## Adjustment of the strain along [010] under uniaxial stress for a chosen transverse strain of Ta2O5 (Pmm2)

This section determines the strain along [010] under uniaxial stress at which Ta2O5 (Pmm2) has a transverse strain of 0.30 %, to within 0.03 %, using PBE calculations in VASP 6.6.1. Only a fixed set of settings could be run, namely -1.6, -0.8, +0.8 and +1.6 %.

The first run, at +1.6 %, gave -0.24 %. The last result was too low, and because a crystal that is stretched in one direction usually shrinks across it, the following run used +0.8 %. It returned -0.14 %.

The direction was correct, the distance not. At -0.8 %, further along, the result was 0.15 %. A straight line through the last two runs reaches the target at about -1.63 %. The nearest available setting is -1.6 %, and it gave 0.32 %. This is within the tolerance, so the search ended there after four runs.